# On the strain along [1-100] under uniaxial stress required for a prescribed mean nearest-neighbour distance of Mg2GaNi3 (R-3m)

We determine the strain along [1-100] under uniaxial stress at which the mean nearest-neighbour distance of Mg2GaNi3 (R-3m) reaches 2.503 Å to within 0.001 Å, using PBEsol calculations performed with VASP. The set of settings at which runs were possible comprises 0, +1.5, +3 and +4.5 % and no others.

A first calculation is made at 0 %, giving 2.510 Å. A result that is too high at the outermost setting leaves only one direction open. The subsequent run therefore used +3 %, for which the value was 2.503 Å. With this result inside the tolerance, the search is complete after two runs in total.